**On the strain along [010] under uniaxial stress needed for a given mean nearest-neighbour distance in Sn3Te2Se (C2/m)**

At which strain along [010] under uniaxial stress does the mean nearest-neighbour distance of Sn3Te2Se (C2/m) reach 3.0414 Å, within 0.0006 Å? Calculations with PBEsol in VASP answer this. Runs could be performed at -1.6, -0.8, 0, +0.8 and +1.6 % and at no other settings.

Starting at 0 %, the value obtained is 3.0365 Å. Here the value was too low, and stretching a crystal usually moves its atoms apart. The next setting chosen on that basis was +1.6 %, giving 3.0416 Å. The result falls within the tolerance, which concluded the search. An interpolation between the runs puts exactly 3.0414 Å at about +1.537 %.